**The substitution energy of indium-doped crystals: a targeted search**

The aim is to find, among 10 indium-doped crystals, a crystal whose substitution energy is 0.79 eV to within 0.07 eV. Candidates were calculated one after another using PET-OMat-S in UPET. The following table lists the change in volume per atom of each candidate, taken from earlier calculations.

```
candidate	crystal structure	defect	change in volume (%)
Si5Sn	P-3m1	In-doped, cell of 36 atoms	1.189
CdPt3	Cu3Au type	In-doped, cell of 32 atoms	0.093
GaAl3N4	P3m1	In-doped, cell of 32 atoms	2.202
ZnCdSnO4	Imma	In-doped, cell of 28 atoms	0.240
Ge7Sn	P3m1	In-doped, cell of 32 atoms	-0.282
SiGe	wurtzite	In-doped, cell of 36 atoms	1.714
ScTe	NiAs type	In-doped, cell of 36 atoms	1.632
AlMoSi	P3_212	In-doped, cell of 27 atoms	1.964
NaZrAl4	Pm	In-doped, cell of 24 atoms	1.900
Al5GaAs6	P3m1	In-doped, cell of 48 atoms	0.907
```

Within indium-doped crystals, the change in volume per atom and the substitution energy have mostly risen together in earlier results, those with a larger change in volume per atom having a higher substitution energy. The next candidate is chosen accordingly.

The first candidate is In-doped CdPt3, whose substitution energy comes out as -0.72 eV. To raise the result, a candidate with a larger change in volume per atom is needed. In-doped ScTe, at 1.632 %, gives 1.94 eV. Linear estimate from the last two points: target at a change in volume per atom of about 0.967 %. Closest remaining candidate: In-doped Al5GaAs6, at 0.907 %. Result: 0.36 eV. The last two results define a straight line. It reaches the target at a change in volume per atom of about 1.104 %. Among those left, In-doped Si5Sn is closest, at 1.189 %, and gives 0.83 eV. This is the crystal that was looked for, and the search concludes after four runs.